Finding the pressure that sets the lattice parameter c of Cu2SiP2 (Pmmm)

We look for the pressure at which Cu2SiP2 (Pmmm) has a lattice parameter c of 5.9848 Å, within 0.0100 Å. The runs use r2SCAN in VASP 6.6.1. Calculations exist for 0, 5, 10 and 20 GPa and for no other settings.

Starting at 0 GPa yields 6.1486 Å. So far the result is too high. We know that pressure usually shortens the lattice parameters. This points to 10 GPa, which gives 5.9832 Å. The value is close enough. The search ends after two runs. Exactly 5.9848 Å would need about 9.90 GPa, by interpolation between runs.